The target is a volume per atom of 19.04 Å³ for WSe2 (P6_3/mmc). A deviation of up to 0.03 Å³ is acceptable. We change the uniaxial strain along z and calculate with PBEsol in the unnamed code. Keep in mind that only a few settings are available. They are 0, +0.6, +1.2, +1.8, +2.4 and +3 %.

First we try 0 %. We obtain 18.70 Å³. The current value is too low. Here the physics helps, since stretching a crystal usually gives it more volume. The next setting is therefore +0.6 %. It gives 18.81 Å³. A linear estimate from the last two runs points to about +1.85 %. We cannot use that exact value. The closest setting is +1.8 %, and it gives 19.03 Å³. We have hit the target within the tolerance. The search is over.